This section looks at the in-plane stress of LaCuO2 (R-3m). We look for the biaxial strain in the (0001) plane where it equals -1.41 GPa, within 0.30 GPa. All runs use r2SCAN in the unnamed plane-wave code. Only the following settings are possible for the runs: -1.5, -0.75, +0.75 and +1.5 %.

The first run is at +0.75 %. It gives 1.26 GPa.

The value so far is too high. We know that more stretching needs more tensile stress. So the next run used -0.75 %. It gave -1.30 GPa. So the target of -1.41 GPa is met within the tolerance. It took two runs.